To find which of 13 crystals of space group P1 came to a band gap of 4.8 eV, within 0.2 eV, candidates were calculated singly in VASP 6.6.1 with PBEsol.

The candidates are listed below with their known mean atomic mass.

| candidate | mean atomic mass (u) |
|---|---|
| H8C2O | 4 |
| CuMo7S16 | 52 |
| KBr | 60 |
| Zr5Au7Sn4 | 144 |
| ScAl3N4 | 23 |
| K8MgZn7F24 | 31 |
| Be16H | 9 |
| Ga3Au10Sn3 | 158 |
| Sn2PbSb4 | 133 |
| Zn3In2Au3 | 127 |
| Sc5Al11N16 | 23 |
| Al7GaO12 | 23 |
| CaScBr5 | 69 |

For crystals of space group P1, earlier results indicated that the band gap was mostly smaller where the mean atomic mass was higher. This rule guided the search.

The first candidate was KBr, whose band gap came out as 4.3 eV.

Too low. The search moved to a lower mean atomic mass and chose CuMo7S16, at 52 u, which gave 0.0 eV.

Against expectation, CuMo7S16 moved the result away from the target, showing that the mean atomic mass did not settle the matter. Since the value fell short of the target, the next candidate was Be16H, with a lower mean atomic mass of 9 u. Its result was 0.0 eV.

The value lay below the target, so H8C2O, with a lower mean atomic mass (4 u), followed. It gave 4.9 eV.

The search ended with H8C2O, whose result of 4.9 eV met the target of 4.8 eV. In total, four runs were made.